Screening crystals that contain iodine for a target band gap

Target: a band gap of 0.22 eV, within 0.05 eV, among 8 crystals that contain iodine. Each candidate is calculated in turn using revPBE in GPAW 26.7.0. The geometries used were relaxed with PBEsol in advance. Known values of mean atomic mass for all candidates are as follows.

```
candidate  structure  mean atomic mass (u)
LuCuSbI         P3m1                121.79
Cd2As3I         C2/c                 96.08
LuCuIN          P3m1                 94.86
LuCuAsI         P3m1                110.08
SnH5CI3N2       Amm2                 45.37
LuCuPI          P3m1                 99.10
LuCuBiI         P3m1                143.60
BaCSIN        P2_1/m                 64.46
```

Among crystals that contain iodine, a higher mean atomic mass has mostly gone with a smaller band gap in earlier results. The choice follows this.

1. The search starts with LuCuBiI, which gives 0.00 eV.
2. As the value is below the target, LuCuSbI is chosen next for its lower mean atomic mass of 121.79 u. It yields 0.20 eV.

This crystal is the one sought, and the search ends.